### A crystal with the wanted surface energy among films with (10-10) faces

The aim is to find, among 12 films with (10-10) faces, one with a surface energy of 0.604 J/m², within 0.100 J/m². We calculate the surface energy for one candidate at a time with PET-OMAD-S in UPET.

The table below lists the mean nearest-neighbour distance of each candidate, as found in earlier calculations.

```
candidate        crystal structure    film  mean nearest-neighbour distance (Å)
Hf2CN(10-10)                 P-3m1  10.9 Å                                 2.24
TaN(10-10)               NiAs type   5.1 Å                                 2.12
HfNbC2(10-10)                 R-3m   3.7 Å                                 2.11
Ta2NbC3(10-10)               P-3m1   5.4 Å                                 2.05
ZnS(10-10)                  P6_3mc  16.7 Å                                 2.27
CdSn3Se4(10-10)               R-3m   3.6 Å                                 2.66
PtSb(10-10)              NiAs type  11.0 Å                                 2.72
Sc2InN3(10-10)               P-3m1  11.2 Å                                 2.12
ScCuSi(10-10)                P-62m  16.4 Å                                 2.53
WN(10-10)                 wurtzite   5.0 Å                                 1.93
MgCdSe2(10-10)              P6_3mc  11.2 Å                                 2.54
InCuO2(10-10)                 R-3m   4.8 Å                                 1.87
```

In earlier results for films with (10-10) faces, the ones with a larger mean nearest-neighbour distance have mostly had a lower surface energy. We use this to pick the next candidate.

First up is HfNbC2(10-10). Its surface energy comes out at 2.997 J/m².

The result is above the target, so the next candidate should have a larger mean nearest-neighbour distance. PtSb(10-10), with 2.72 Å, comes out at 0.670 J/m².

So this is the crystal we were looking for.